For SeS (P2), the mean nearest-neighbour distance depends on pressure. The aim is a value of 2.1900 Å, within 0.0009 Å. The calculations are done with PET-OMat-S+D3(BJ) in UPET. The settings at which a calculation may be performed are restricted to 0, 1.5, 3 and 4.5 GPa.

The search begins at 3 GPa. There the value is 2.2034 Å. Too high so far. One point cannot show the trend. The next run is at 4.5 GPa, and it gives 2.2076 Å. That step was in the wrong direction. So 1.5 GPa, on the other side, is next. It gives 2.1977 Å. A straight line through the last two runs reaches the target at about -0.8 GPa. The nearest available setting is 0 GPa. It gives 2.1903 Å. This result is within the tolerance. In total the search used four runs.